**Selecting among crystals that contain oxygen by transverse speed of sound**

Which of 9 crystals that contain oxygen has a transverse speed of sound of 1.99 km/s, within 0.06 km/s? We answer this by calculating the transverse speed of sound of one candidate after another with MACE-MPA-0 in MACE 0.3.16. Values of volume per atom for all candidates, known from earlier calculations, are collected in the table below.

| candidate | volume per atom (Å³) |
|---|---|
| NaLi6BiO6 (R-3m) | 11.07 |
| NaLaSO (P4/nmm) | 19.98 |
| NaLaTi2O6 (Fm-3m) | 11.90 |
| Sr2ZrOsO6 (P4/mmm) | 13.76 |
| MnAlIn2O6 (P-6m2) | 11.73 |
| Y2SiGeO7 (Cm) | 13.98 |
| TiTaNb2O8 (Pmmm) | 11.90 |
| Cs3Rb3Br2O2 (Fmmm) | 37.08 |
| Ba4TaGaO8 (C2/m) | 16.35 |

Among crystals that contain oxygen, a larger volume per atom mostly goes with a lower transverse speed of sound, according to earlier results. The search uses this trend.

The calculation begins with Sr2ZrOsO6 and yields 3.16 km/s.

This is above the target, so a crystal with a larger volume per atom is next: Ba4TaGaO8, with 16.35 Å³. It gives 2.69 km/s.

Drawing a straight line through the last two points gives a volume per atom of about 20.21 Å³ for the target. NaLaSO, with 19.98 Å³, is the nearest of those left and gives 2.63 km/s.

The value is too high. We therefore turn to Cs3Rb3Br2O2, whose volume per atom is larger at 37.08 Å³, and obtain 1.68 km/s.

The results indicate that the wanted crystal should have a volume per atom between 19.98 Å³ and 37.08 Å³, in line with the rule used to select candidates. None of the candidates not yet computed lies in this range. The closest value obtained was 1.68 km/s, for Cs3Rb3Br2O2, with 1.99 km/s as the target. The search comprised four runs in total.